Which pressure gives Ta3Ni2Si (Fd-3m) the lattice parameter a we want

What pressure puts the lattice parameter a of Ta3Ni2Si (Fd-3m) at 11.027 Å? Within 0.008 Å is good enough. We try settings one by one with MACE-MPA-0 in MACE. Runs are possible at 0, 2.5, 5, 7.5 and 10 GPa. That's the full list.

Start with 0 GPa. It comes out at 11.179 Å. So far the value is too high. We know that pressure usually shortens the lattice parameters. So the next setting is 5 GPa. It gives 11.099 Å. Draw a straight line through the last two runs. It hits the target at about 9.5 GPa. The nearest setting we can use is 10 GPa. There we get 11.025 Å. That is within the tolerance. We stop here.